At which thickness of a film with (110) faces does the work function of AlCo (CsCl type) reach 4.881 eV within 0.001 eV? Determined by calculations with PBEsol in GPAW 26.7.0. Structures were relaxed beforehand with PBE. Calculations can be run at 4, 10.1, 16.2 and 22.2 Å and at no other settings.

Run 1 at 16.2 Å: 4.878 eV. Too low. One run does not show which way to go, so a second run at 10.1 Å: 4.872 eV. The step went the wrong way. Reversing to 22.2 Å gives 4.881 eV. That matches 4.881 eV within tolerance, and the search stops here, after three runs.